# Which of the crystals that contain nitrogen has the wanted elastic constant C12

Among 11 crystals that contain nitrogen, we look for one with an elastic constant C12 within 8 GPa of 192 GPa. Calculations with MACE-MPA-0 in MACE are run for one candidate at a time.

The volume per atom of the candidates, from earlier calculations, is as follows.

```
candidate  structure  volume per atom (Å³)
MgGeN2         P-6m2                11.595
Si3N4          I-43d                 9.751
AlGa2AsN2       P3m1                14.452
Ti2NbVN4         R3m                 9.651
NbMo7N8         P3m1                10.110
YSc2N3         P-3m1                12.625
Ta2V2CN3        P3m1                 9.728
ZrTi3N4        Pm-3m                10.397
AlInSbN         P3m1                22.254
CrMo2N3          R-3                 9.451
HfNbMo2N4     P4/mmm                11.060
```

For crystals that contain nitrogen, earlier results show that volume per atom and elastic constant C12 mostly move in opposite directions: a larger volume per atom usually means a lower elastic constant C12. The choice follows from this.

The first candidate is ZrTi3N4, with an elastic constant C12 of 123 GPa. Too low. A smaller volume per atom should help, so the next candidate is CrMo2N3, with a volume per atom of 9.451 Å³. It gives 261 GPa. From a straight line through the two latest results, we expect the target near a volume per atom of 9.924 Å³. The nearest remaining candidate is Si3N4, with 9.751 Å³, which gives 197 GPa. The search is therefore complete after three runs, and this crystal is the answer.